# Share of Ga replaced by Al required for a target band gap in Ga3InAs4 (P-43m)

We want to find the share of Ga replaced by Al that brings the band gap of Ga3InAs4 (P-43m) to 0.232 eV, within 0.050 eV. The band gap is calculated with PBE, using GPAW 26.7.0. Before these calculations, the structures were relaxed with PBEsol. Only the settings 0, 16.7, 83.3 and 100 % can be used for the calculations.

Starting at 100 %, the calculation gives 1.400 eV. The starting setting sat at the edge of what is available, and the value it produced is too high. That leaves only settings on one side. Running 83.3 % next gives 0.996 eV.

The value approached the target without reaching it, so the next run moves on to 16.7 %. It gives 0.333 eV. A straight line through the last two runs reaches the target at about 7 %. The nearest available setting is 0 %, which gives 0.205 eV. That is within the accepted range of the target, so the search finishes here.